Screening of films that contain indium for a target surface energy

From 11 films that contain indium, a crystal with a surface energy of 1.39 J/m², within 0.04 J/m², was sought. Each candidate was calculated individually with PBE in VASP.

Earlier calculations had given the mean nearest-neighbour distance of every candidate. These values are collected in the following table.

```
candidate	crystal structure	film	mean nearest-neighbour distance (Å)
InN(110)	rock salt	10.0 Å	2.2692
GaInAsP(11-20)	P3m1	8.3 Å	2.4369
Ga2InN3(010)	Imm2	5.0 Å	1.9372
InCuSeS(11-20)	P3m1	6.0 Å	2.3839
In3Sb2As(100)	I-4m2	6.9 Å	2.7792
InAg(100)	C2/m	7.2 Å	2.9865
Ga4InSb5(11-20)	R3m	8.9 Å	2.7002
InPbTe2(11-20)	R-3m	6.8 Å	3.0916
AlInCu(110)	half-Heusler	8.6 Å	2.6209
Al3InCu2(110)	Fmm2	6.6 Å	2.5676
Al2InSb2As(11-20)	P3m1	6.6 Å	2.6304
```

Earlier results for films that contain indium showed that those with a larger mean nearest-neighbour distance mostly had a lower surface energy. This guided the choice of candidates. A first calculation for AlInCu(110) yielded a surface energy of 0.85 J/m². The next candidate, InN(110), was chosen for its smaller mean nearest-neighbour distance of 2.2692 Å, because the previous value was too low. It gave 1.39 J/m². This crystal was therefore the one sought, and the search ended.